Selection of a crystal from crystals of four elements by its Young's modulus

Among 13 crystals of four elements, one with a Young's modulus of 151.4 GPa (within 8.0 GPa) is sought. Candidates are calculated one after the other with MACE-MPA-0 in MACE 0.3.16. Earlier calculations provide volume per atom for all candidates, as summarised below.

```
candidate    structure  volume per atom (Å³)
GaIn4Sb4N           Cm                 29.58
Mn2Rh2SbAs3         Pm                 16.44
Zr2Hf3SnO2          C2                 17.85
Co2NiCu3Ir2         P1                 12.38
La2AgIrSb2         R3m                 27.88
Hf2GeSnO8         Immm                 11.94
FeBiSO2           P4mm                 16.79
FeCoNi9Pt         P4mm                 11.47
MgZn2CuO4           Pm                 12.25
WMoTe2O12       P4/mmm                 14.09
Li6BiSbO8           P2                 10.30
Zr2HfVS8          C2/m                 22.38
Co2IrRuSi8        Cmmm                 14.08
```

Earlier results for crystals of four elements indicate that those with a larger volume per atom mostly have a lower Young's modulus, and the choice was guided by this.

Starting with La2AgIrSb2, a value of 63.7 GPa is found.

As the result is below the target, Zr2HfVS8 was chosen next for its smaller volume per atom (22.38 Å³). This gives 54.3 GPa.

For Zr2HfVS8, the result went the wrong way despite its volume per atom. Other factors besides volume per atom clearly play a part, so further candidates are calculated. As the result is below the target, WMoTe2O12 was chosen next for its smaller volume per atom (14.09 Å³). This gives 273.5 GPa.

Taking the last two results as a straight line, the target corresponds to a volume per atom of roughly 18.71 Å³. Zr2Hf3SnO2 (17.85 Å³) is the nearest remaining candidate, and 146.7 GPa is obtained for it.

With the target of 151.4 GPa matched within tolerance, the search ends at this crystal after four runs.